Problem: which of 12 crystals of space group I4/mmm that contain oxygen has a minimum direct gap of 4.7 eV, within 0.1 eV? The minimum direct gap is calculated for one candidate at a time with GLLB-SC in GPAW. All geometries come from an earlier relaxation with r2SCAN.

The table gives the known mean atomic mass of the candidates.

```
candidate,mean atomic mass (u)
Zr2HfO6,50.8
CaO2,24.0
Sr2ZrO4,47.2
Sr2SiO4,38.2
BaO2,56.4
Ba2PbO4,78.0
Ba2SnO4,65.3
CsAgO,85.6
Ba2GeO4,58.8
Ba2HfO4,73.9
Sr2PbO4,63.8
K2HgO2,62.2
```

Among crystals of space group I4/mmm that contain oxygen, earlier results show that the minimum direct gap is mostly smaller where the mean atomic mass is higher. This rule guides the search.

1. The first candidate is Ba2GeO4, whose minimum direct gap comes out as 5.1 eV.
2. To bring the value down, Sr2PbO4 is calculated (mean atomic mass 63.8 u, higher): 3.4 eV.
3. By a straight line through the two latest results, the target lies near a mean atomic mass of 60.0 u. Trying K2HgO2 (62.2 u) gives 4.7 eV.

That result matches the target of 4.7 eV, and the search stops after three runs.